The goal is a mean nearest-neighbour distance of 2.638 Å for Hf4Te4SeS3 (single layer), give or take 0.001 Å. The question is what biaxial strain in its plane gets there. We use PBEsol calculations in VASP 6.6.1 to find out. Runs were possible at a fixed set of settings only. These were -2, -1, 0, +1 and +2 %.

A first calculation at −2 % gives 2.634 Å.
The search tries 0 % next and gets 2.644 Å. The reason for this choice is simple. The value was too low, and stretching a crystal usually moves its atoms apart.
A linear estimate from the last two results points to about −1.2 %. We run the closest setting, −1 %, and get 2.638 Å.
The target is reached, and the search ends after three runs.